# Selecting from indium-doped crystals that contain oxygen by change in volume per atom

We seek, among 14 indium-doped crystals that contain oxygen, a crystal with a change in volume per atom of 0.82 %. A deviation of 0.10 % is accepted. Each candidate is calculated separately with SevenNet-l3i5, using SevenNet. The distance to the site's neighbours of each candidate is known from earlier calculations. The values are listed below.

\begin{tabular}{lrrr}
\hline
candidate & crystal structure & defect & mean distance to neighbours (Å) \\
\hline
MgZnO2 & P3m1 & In-doped, −1.5\% biaxial strain in the (0001) plane, cell of 36 atoms & 2.09 \\
Sc2Ge2O7 & C2/m & In-doped, cell of 33 atoms & 2.05 \\
SnSe2O6 & Pa-3 & In-doped, cell of 36 atoms & 2.18 \\
SrSiO3 & C2/c & In-doped, cell of 30 atoms & 2.04 \\
SrTiO3 & cubic perovskite & In-doped, cell of 40 atoms & 2.10 \\
ZrTiO4 & I-4m2 & In-doped, cell of 30 atoms & 2.17 \\
BaCaW2O8 & I-4 & In-doped, cell of 48 atoms & 2.67 \\
ZnGeO3 & Pnma & In-doped, cell of 40 atoms & 2.16 \\
MgCoGeO4 & Imma & In-doped, cell of 28 atoms & 2.16 \\
SiGeSn2O8 & Cmmm & In-doped, cell of 48 atoms & 2.14 \\
ScAlO3 & R32 & In-doped, cell of 40 atoms & 2.19 \\
MgZn3O4 & P-4m2 & In-doped, cell of 32 atoms & 2.10 \\
Ba2TaSnO6 & P4/mmm & In-doped, cell of 40 atoms & 2.18 \\
BaSnO3 & cubic perovskite & In-doped, cell of 40 atoms & 2.16 \\
\hline
\end{tabular}

Earlier results suggest a rule that holds for indium-doped crystals that contain oxygen. Where the distance to the site's neighbours is larger, the change in volume per atom is mostly smaller. We follow this rule in choosing candidates.

A first calculation, for In-doped BaSnO3, gives a change in volume per atom of 1.01 %. The result lies above the target. We therefore turn to a crystal with a larger distance to the site's neighbours: In-doped SnSe2O6, at 2.18 Å. Its value is 0.79 %. This crystal meets the requirement, and the search ends.